## A wanted density for LiFePO4 (Pnma), reached by changing the biaxial strain in the (001) plane

At which biaxial strain in the (001) plane does the density of LiFePO4 (Pnma) come to 3.65 g/cm³? The tolerance is 0.01 g/cm³. Runs are done with PBEsol in VASP 6.6.1. Calculations can be done for -1, -0.5, 0, +0.5 and +1 % and for no other settings.

The search starts at 0 %, which gives 3.67 g/cm³. The result is too high. From physics, stretching a crystal usually lowers its density. That points to +1 % as the next setting. +1 % gives 3.62 g/cm³. Drawing a straight line through the two latest runs points to about +0.40 %. So the next run is at +0.5 %, which gives 3.64 g/cm³. This is close enough. The search is complete after three runs.